Our aim is to find the strain along [110] under uniaxial stress at which Pa3Sb4 (I-43d) has a density of 10.354 g/cm³, within 0.004 g/cm³. To this end we carry out a series of MACE-MPA-0 calculations in MACE. We should keep in mind that runs are possible only at -1, -0.5, 0, +0.5 and +1 %.

The first run, at 0 %, gives 10.375 g/cm³. We know that stretching a crystal usually lowers its density. With the current value too high, this points us toward +1 %, and the run there gives 10.332 g/cm³.

The straight line through the two most recent runs crosses the target at about +0.49 %. Taking the closest available setting, +0.5 %, we find 10.354 g/cm³. That falls within the tolerance, so no further runs are needed, and the search is complete after three runs.